Pressure needed for a target mean nearest-neighbour distance of GaN (zinc blende)

The question is at which pressure the mean nearest-neighbour distance of GaN (zinc blende) comes to 1.9428 Å, within 0.0010 Å. The runs use r2SCAN in GPAW 26.7.0. Calculations can be done at 0, 2, 4, 6 and 8 GPa and at no other setting.

First run at 0 GPa. Result: 1.9658 Å. The value so far is too high. Since pressure usually brings the atoms closer together, the next setting is 4 GPa. It gives 1.9541 Å. From the last two runs, a straight line puts the target at about 7.9 GPa. At 8 GPa, the closest setting, the run gives 1.9433 Å. This is close enough. The search stops.